# Volume per atom of Zr3HfTi2N6 (Amm2) as a function of biaxial strain in the (001) plane

At which biaxial strain in the (001) plane does the volume per atom of Zr3HfTi2N6 (Amm2) come to 10.86 Å³, within 0.05 Å³? Runs with PBEsol in SIESTA 5.4.2 were made to find out. No runs were possible between or beyond the listed settings, which were -3, -1.5, 0, +1.5 and +3 %.

At 0 %, the first run gave 11.08 Å³.

The value so far was too high. Since stretching a crystal usually gives it more volume, the next run used −3 %, which gave 10.57 Å³.

A straight line through the last two runs reached the target at about −1.3 %. The nearest setting available, −1.5 %, gave 10.83 Å³.

This was close enough to 10.86 Å³, and the search was closed after three runs.